Runs with PBE in VASP are used to find the strain along [110] under uniaxial stress at which MgZnO2 (P4/mmm) reaches a maximum zone-centre phonon frequency without LO shift of 480.3 cm⁻¹. A deviation of up to 0.7 cm⁻¹ is accepted. Runs are possible only at -2.4, -1.6, -0.8 and 0 %.

A run at -2.4 % comes first. It gives 471.9 cm⁻¹.

The first run at an extreme setting gave a value that was too low. This leaves settings on one side only. We therefore try -1.6 %. The result is 475.6 cm⁻¹.

Drawing a straight line through the last two results gives about -0.58 %. The nearest setting we can use is -0.8 %. There the value is 479.1 cm⁻¹.

Not far enough yet. Continuing in the same direction to 0 % gives 482.4 cm⁻¹.

The target of 480.3 cm⁻¹ lies between the results for -0.8 % and 0 %. Neither result is within the tolerance. The closer one is -0.8 %, with 479.1 cm⁻¹. A straight line between the two results reaches the target at about -0.51 %.

All runs described above are listed here in order.

| strain (%) | max. phonon at Γ, no LO shift (cm⁻¹) |
|---|---|
| -2.4 | 471.9 |
| -1.6 | 475.6 |
| -0.8 | 479.1 |
| 0 | 482.4 |